Which biaxial strain in the (0001) plane gives AlCuO2 (P6_3/mmc) the volume per atom we want?

Here the task is to tune the biaxial strain in the (0001) plane until the volume per atom of AlCuO2 (P6_3/mmc) is 10.08 Å³, within 0.03 Å³. The runs are done with r2SCAN in the unnamed code. The settings you can choose from are -1.2, 0, +1.2 and +2.4 %, and nothing in between can be run.

We start at +2.4 % and get 10.30 Å³. We move to +1.2 %, since the value so far is too high and stretching a crystal usually gives it more volume. This run gives 10.10 Å³. That meets the target of 10.08 Å³ within the tolerance, and the search ends.